Target: an in-plane stress of -0.205 GPa for Al2Ga3InAs6 (P3m1), within 0.080 GPa. The setting varied is biaxial strain in the (11-20) plane, and each run is carried out with GFN1-xTB in tblite 0.8.0. Calculations can be carried out only at -1, -0.5, +0.5 and +1 %, so any answer is restricted to these settings.

The search begins with a run at +1 %. The result is 1.091 GPa.
Because more stretching needs more tensile stress and the current value is too high, the workflow selects -0.5 % as the next setting. It returns -0.233 GPa.
With this value inside the tolerance, the workflow finishes.
For reference, interpolating between runs places exactly -0.205 GPa at around -0.468 %.